Selection of films with (100) faces that contain nitrogen by minimum direct gap

The target is a minimum direct gap of 2.544 eV, with a tolerance of 0.100 eV. The candidates are 8 films with (100) faces that contain nitrogen. The minimum direct gap comes from LDA calculations in CP2K, one crystal at a time.

The table lists the mean nearest-neighbour distance of each candidate, taken from earlier calculations.

```
candidate	crystal structure	film	mean nearest-neighbour distance (Å)
B3AsN2(100)	Imm2	5.7 Å	1.52
Sc2AlN3(100)	C2/m	13.8 Å	2.06
Ca2ZnN2(100)	I4/mmm	3.6 Å	1.96
RbC2N3(100)	–	9 Å, N at the surface	1.48
RbPC2N2(100)	–	9 Å, P at the surface	1.55
GaIn2N3(100)	Cmc2_1	15.6 Å	2.00
AlGaInN3(100)	P2_1	9.8 Å	1.89
RbAsC2N2(100)	–	9 Å, As at the surface	1.57
```

The choice is guided by earlier results for films with (100) faces that contain nitrogen. In these, a larger mean nearest-neighbour distance mostly comes with a smaller minimum direct gap.

The first run is for Sc2AlN3(100). Its minimum direct gap is 0.520 eV. The value falls short. Moving to a smaller mean nearest-neighbour distance, the next candidate is RbPC2N2(100) (1.55 Å). It gives 2.936 eV. The last two points, joined by a straight line, reach the target near a mean nearest-neighbour distance of 1.63 Å. RbAsC2N2(100) is the nearest candidate left (1.57 Å). It gives 2.491 eV. This crystal is the match. The search took three runs.